**Screening crystals that contain cadmium for a target formation energy**

Which of 15 crystals that contain cadmium has a formation energy of −0.5636 eV/atom within 0.0500 eV/atom is determined by PBE calculations in VASP 6.6.1, one candidate at a time. From earlier calculations, the candidates have the following mean nearest-neighbour distances.

<table>
<tr><th>candidate</th><th>structure</th><th>mean nearest-neighbour distance (Å)</th></tr>
<tr><td>Sc2CdSe4</td><td>P-42m</td><td>2.6035</td></tr>
<tr><td>Mg3ZnCd2O6</td><td>Cm</td><td>2.0280</td></tr>
<tr><td>MnCdTe2</td><td>I-42d</td><td>2.7747</td></tr>
<tr><td>Zr2InCdNi</td><td>Cmmm</td><td>2.6892</td></tr>
<tr><td>Zn3CdO4</td><td>Pm-3m</td><td>2.2402</td></tr>
<tr><td>Zn2CdNiO4</td><td>Cm</td><td>2.0109</td></tr>
<tr><td>CdSnSb2</td><td>R3m</td><td>2.8371</td></tr>
<tr><td>Mn2ZnCd3O6</td><td>Cm</td><td>2.0691</td></tr>
<tr><td>MgCdCo4O8</td><td>F-43m</td><td>1.9506</td></tr>
<tr><td>LiCd</td><td>WC type</td><td>2.9910</td></tr>
<tr><td>MgCd2Se3</td><td>P3m1</td><td>2.6410</td></tr>
<tr><td>Zn3CdTe2Se2</td><td>P-4m2</td><td>2.5983</td></tr>
<tr><td>Zn2CdSnO4</td><td>C2/m</td><td>2.1899</td></tr>
<tr><td>TiCdSeC</td><td>Pmm2</td><td>2.1921</td></tr>
<tr><td>Cd8TeSe6S</td><td>F-43m</td><td>2.6635</td></tr>
</table>

The choice is guided by earlier results for crystals that contain cadmium: where the mean nearest-neighbour distance is larger, the formation energy is mostly higher as well.

The search begins with Mn2ZnCd3O6, at −1.1795 eV/atom. The result is too low. Next is Zn3CdTe2Se2, whose mean nearest-neighbour distance is larger (2.5983 Å), giving −0.5454 eV/atom. The result meets the target of −0.5636 eV/atom within tolerance, and the search ends with this crystal after two runs.